### Searching crystals that contain boron for a target density

The search covers 14 crystals that contain boron and seeks a density of 5.71 g/cm³, within 0.10 g/cm³. The density of each candidate is calculated separately with r2SCAN in the unnamed plane-wave code. Each candidate's mean atomic mass is known in advance and appears in the following table.

```
candidate         mean atomic mass (u)
Zr2B3 (P-3m1)                       43
GaBSb2 (P-4m2)                      81
Ga3BAs4 (Cm)                        65
B3AsN2 (P3m1)                       23
BAs (P-6m2)                         43
ZrB (P6_3/mmc)                      51
CaB6 (Pm-3m)                        15
BN (Fmm2)                           12
B3H5 (Cmc2_1)                        5
BN (I-4m2)                          12
BN (zinc blende)                    12
BN (P6_3/mmc)                       12
BP (I-4m2)                          21
BN (rock salt)                      12
```

The choice of candidates is guided by earlier results for crystals that contain boron, in which a higher mean atomic mass mostly coincides with a higher density.

1. The calculation for B3H5, taken first, yields 0.81 g/cm³.
2. This result is too low, so the next candidate has a higher mean atomic mass: GaBSb2, with 81 u. It gives 5.82 g/cm³.
3. Because the result is too high, ZrB is calculated next. Its mean atomic mass of 51 u is lower, and it yields 5.71 g/cm³.

The result for ZrB, 5.71 g/cm³, lies within the tolerance, which ends the search after three runs.